Screening of films with (100) faces for a specified net spin moment per atom

Among 10 films with (100) faces, a crystal with a net spin moment per atom of 1.3 μB, within 0.1 μB, was sought by calculating the net spin moment per atom of one candidate after another with PBEsol in VASP. Earlier calculations give the density of states near the Fermi level for each candidate, as shown below.

| candidate | crystal structure | film | DOS within 0.2 eV of the Fermi level (states/eV per atom) |
|---|---|---|---|
| ZrCoH3(100) | Cmcm | 3.5 Å | 0.43 |
| CoNiCu(100) | Imm2 | 4.9 Å | 1.35 |
| Mn2SiGe(100) | P2_1 | 9.1 Å | 0.63 |
| CoCu(100) | C2/m | 10.1 Å | 0.96 |
| Y5Mn5Al3Pb2(100) | – | 10 Å, Pb at the surface | 0.95 |
| VMnAs(100) | P4/nmm | 7.1 Å | 0.94 |
| CsMnP(100) | P4/nmm | 9.5 Å | 0.66 |
| VO2(100) | rutile | 11.4 Å | 0.47 |
| VWO4(100) | Cmmm | 9.9 Å | 0.44 |
| Fe3Co4Ni6Pt2(100) | – | 11 Å, Pt at the surface | 1.18 |

For films with (100) faces, earlier calculations indicate that the net spin moment per atom is mostly larger where the density of states near the Fermi level is higher. The search made use of this.

The search begins with CsMnP(100), which gives 0.7 μB.

This is too low, so a crystal with a higher density of states near the Fermi level is taken next: Fe3Co4Ni6Pt2(100), with a density of states near the Fermi level of 1.18 states/eV per atom. It gives 1.3 μB.

This crystal is therefore the one that was sought, and the search ended there.